### Choice of biaxial strain in the (0001) plane for a required minimum direct gap in BaSr2Ti3O9 (P-3m1)

The minimum direct gap of BaSr2Ti3O9 (P-3m1) depends on the biaxial strain in the (0001) plane. Target: 2.438 eV, tolerance 0.004 eV. Each run is an r2SCAN calculation in VASP 6.6.1. Results can be obtained only for -0.5, 0, +0.5 and +1 %.

The first run is at 0 %. It gives 2.466 eV. The value is above target. To find the direction, we run at +1 %. Result: 2.403 eV. A linear estimate puts the target near +0.44 %. The run at +0.5 %, the nearest available, gives 2.437 eV. This is within the tolerance. The search ends after three runs.